### SrCa2As2 (P-3m1): adjusting the biaxial strain in the (0001) plane to match a given in-plane stress

The task: find the biaxial strain in the (0001) plane at which SrCa2As2 (P-3m1) has an in-plane stress of 0.8 GPa, give or take 0.2 GPa. Each trial is an optB88-vdW calculation run in CP2K 2026.2. The available settings are limited to -2.4, -1.2, +1.2 and +2.4 %.

Run one is at -1.2 % and yields -0.9 GPa. The value so far is too low. Since more stretching needs more tensile stress, the next setting should be +1.2 %. It gives 0.8 GPa. This meets the target of 0.8 GPa within the tolerance, which took two runs in all.